A search of crystals that contain bismuth for a given Young's modulus

Which of 11 crystals that contain bismuth has a Young's modulus of 117.45 GPa, within 7.00 GPa? To find out, the Young's modulus was calculated for one candidate after another with SevenNet-0 in SevenNet.

The following table shows the formation energy of each candidate, which was obtained in earlier calculations.

```
candidate	formation energy (eV/atom)
Sc4GaInBi2N8 (Cmmm)	-0.647
LaSc2BiO6 (P-3m1)	-2.933
KBiTe2 (R-3m)	-0.659
In4BiAs3 (P-43m)	-0.143
Sc2PdPtBi2 (R3m)	-0.895
HoPtBi (P4_2/mmc)	-0.844
InBi2 (P6/mmm)	0.013
KHf2BiO6 (P4/mmm)	-2.667
NbSi2BiO8 (I-4m2)	-2.291
LiScBi2O7 (C2)	-1.532
TaPb2BiO6 (R-3)	-1.777
```

Earlier results for crystals that contain bismuth show that those with a higher formation energy mostly have a lower Young's modulus, and this was used to guide the choice of candidates.

The first candidate is LiScBi2O7, and its Young's modulus comes out as 76.01 GPa.

The value is below the target, so the next candidate has a lower formation energy. This is NbSi2BiO8 (-2.291 eV/atom), which gives 146.83 GPa.

The last two results give a linear estimate of about -1.976 eV/atom for the formation energy. Among those left, TaPb2BiO6 comes nearest at -1.777 eV/atom, and its result is 101.34 GPa.

The search therefore ended without a match. On the basis of the results so far and the rule guiding the search, the crystal being sought should have a formation energy between -2.291 eV/atom and -1.777 eV/atom, yet none of the untried candidates falls within that range. The closest result was that of TaPb2BiO6, at 101.34 GPa.